Finding a crystal with a chosen bulk modulus among crystals of space group C2/m

Which of 11 crystals of space group C2/m had a bulk modulus of 165.44 GPa, within 8.00 GPa? To find out, we calculated the bulk modulus of one candidate at a time, using PET-OMAD-S in UPET. We began by looking up the mean nearest-neighbour distance of each candidate, which earlier calculations had already provided. These values are collected here.

| candidate | mean nearest-neighbour distance (Å) |
|---|---|
| TaNb3V2C6 | 2.125 |
| Sc2Al2InN5 | 2.115 |
| HgSn2Pb3Te6 | 3.119 |
| Sc2GaBiN4 | 2.189 |
| Sc2Al3GaN6 | 2.070 |
| NbP2 | 2.452 |
| CdSn5S6 | 2.772 |
| Mg3ZnW4N8 | 2.124 |
| Y2Sc3N5 | 2.243 |
| GeSnSeS3 | 2.475 |
| YSc3In2N6 | 2.263 |

Our choice was guided by earlier results for crystals of space group C2/m. In those, a larger mean nearest-neighbour distance had mostly come with a lower bulk modulus.

1. The first candidate was GeSnSeS3, and its bulk modulus came out as 43.78 GPa.
2. The result was below the target. We therefore picked Sc2Al3GaN6, with a smaller mean nearest-neighbour distance of 2.070 Å, and got 218.06 GPa.
3. Using a linear estimate from the last two results, we expected the target at a mean nearest-neighbour distance of about 2.192 Å. Among the remaining candidates, Sc2GaBiN4 was nearest, at 2.189 Å. It gave 166.75 GPa.

Its result fell within the tolerance of the target, and we ended the search after three runs.